## The formation energy of crystals that contain tin: a search for a given value

Among 11 crystals that contain tin, a crystal with a formation energy of -2.59 eV/atom within 0.10 eV/atom is sought. The candidates are calculated one after another with MACE-MPA-0 in MACE.

Values of the mean nearest-neighbour distance are available from earlier calculations for all candidates and are collected in the table below.

```
candidate             mean nearest-neighbour distance (Å)
SiGe2SnO8 (Immm)                                     1.87
MgZn2SnO4 (Cm)                                       2.03
In4Sn3Pb (I-42m)                                     3.08
HfSi2SnO8 (Cmmm)                                     1.85
Ti2SnO6 (C2)                                         1.84
CsSnI2Br (Pmmm)                                      3.29
CoAgAu2Sn4 (P2/m)                                    2.68
ZrSi4GeSn2O16 (Fmmm)                                 1.87
Sn3P4 (P-43m)                                        2.56
LiTlSnP2 (P-4m2)                                     2.72
Cu5Sn (R32)                                          2.64
```

Earlier results for crystals that contain tin show that those with a larger mean nearest-neighbour distance mostly have a higher formation energy. This trend was used to guide the choice of candidates.

1. For CoAgAu2Sn4, the first crystal calculated, the formation energy comes out as -0.09 eV/atom.
2. This result is too high, so a crystal with a smaller mean nearest-neighbour distance is taken next: HfSi2SnO8, with a mean nearest-neighbour distance of 1.85 Å. It gives -2.64 eV/atom.

The target of -2.59 eV/atom is reached by HfSi2SnO8, which gives -2.64 eV/atom.